Among 11 crystals of space group C2/c, we look for one with a Debye temperature of 179 K within 10 K, calculating candidates one at a time with SevenNet-l3i5 in SevenNet 0.13.0.

Values of volume per atom for all candidates, taken from earlier calculations, are as follows.

```
candidate  volume per atom (Å³)
MgTeH2O5                   12.4
LuScTi2O7                  13.9
Sr3Si2P4                   25.2
PdP2                       17.1
ZrHf3O8                    11.4
LuYSi2O7                   13.1
Mn5B2                       9.4
CdCoO3                     11.6
In2CuSn2                   24.3
MgZnGe2O6                  11.6
NiP2                       14.8
```

The choice uses the trend found earlier for crystals of space group C2/c: a larger volume per atom mostly comes with a lower Debye temperature.

1. The search begins with LuScTi2O7, with a Debye temperature of 429 K.
2. Being too high, the result calls for a larger volume per atom. In2CuSn2, with 24.3 Å³, gives 123 K.
3. The value falls short of the target, so PdP2, with a smaller volume per atom of 17.1 Å³, comes next and gives 294 K.

Based on the results so far and the search rule, the wanted crystal should have a volume per atom between 17.1 Å³ and 24.3 Å³, but none of the untried candidates falls in this range. The closest result was that of In2CuSn2, 123 K.